The task is to find the biaxial strain in its plane at which As2Te3 (single layer) has an ionisation energy of 4.953 eV, within 0.030 eV, using PBE+D3(BJ) in Quantum ESPRESSO. Before these calculations, all structures had been relaxed with r2SCAN. Calculations are available only at 0, +1.2, +2.4 and +4.8 %.

A first run at +4.8 % yields 5.034 eV. At the first setting, which lies at one end of those available, the value is too high. It follows that the next candidate is +1.2 %. This run gives 4.814 eV.

A linear estimate from the last two runs puts the target near +3.5 %. The closest available setting is +2.4 %, which gives 4.898 eV. The target of 4.953 eV falls between the results for the adjacent settings +2.4 % and +4.8 %, and neither is within the tolerance. Interpolation gives about +3.4 %. Of the settings available, +2.4 % is closest, with 4.898 eV.